The aim is to find the share of Zn replaced by Mg at which the band gap of ZnO (wurtzite) reaches 2.5 eV within 0.1 eV. Each run uses PBE in GPAW. Only the settings 0, 16.7, 66.7, 83.3 and 100 % are available for calculation.

Run 1 is at 83.3 % and gives 3.0 eV. The value is too high. The direction is not yet known, so a further run is made at 66.7 %. It yields 2.5 eV. This is within the tolerance. The search is complete.